# The formation energy of crystals that contain niobium: a targeted search

The question addressed here is which of 10 crystals that contain niobium has a formation energy of −0.97 eV/atom, within 0.05 eV/atom. The formation energy is calculated with PET-MAD-S 1.6 in UPET, one candidate at a time. The mean nearest-neighbour distance of each candidate is known from earlier calculations and is listed below.

| candidate | mean nearest-neighbour distance (Å) |
|---|---|
| K6TaNbSe8 (R3) | 2.7474 |
| Zr4HfNbN6 (Cm) | 2.2522 |
| TaNb2N3 (Immm) | 2.1544 |
| NbMo2 (P-3m1) | 2.7594 |
| ZrNb3Si4 (Pm) | 2.5104 |
| NbBiTe4 (P2_1/m) | 2.8594 |
| TiNbRu2 (P4/mmm) | 2.7125 |
| Zr5Nb (Pmmm) | 3.0278 |
| NbSe (NiAs type) | 2.6475 |
| NbRuN2 (P-3m1) | 2.1162 |

For crystals that contain niobium, earlier results indicate that the formation energy is mostly higher where the mean nearest-neighbour distance is larger. The choice of the next candidate follows this.

The first candidate is NbSe, whose formation energy comes out as −0.68 eV/atom. This is too high, so a crystal with a smaller mean nearest-neighbour distance is taken next: Zr4HfNbN6, whose mean nearest-neighbour distance is 2.2522 Å. It gives −1.83 eV/atom. A straight line through the last two results puts the target at a mean nearest-neighbour distance of about 2.5478 Å. Of those left, ZrNb3Si4 comes nearest (2.5104 Å), and it gives −0.74 eV/atom. After three runs, no crystal satisfying the criterion has been found. The results obtained and the rule that directed the search indicate a mean nearest-neighbour distance in the range from 2.2522 Å to 2.5104 Å for the wanted crystal. No candidate that has not yet been tried lies in this range. The nearest value recorded is −0.74 eV/atom, for ZrNb3Si4.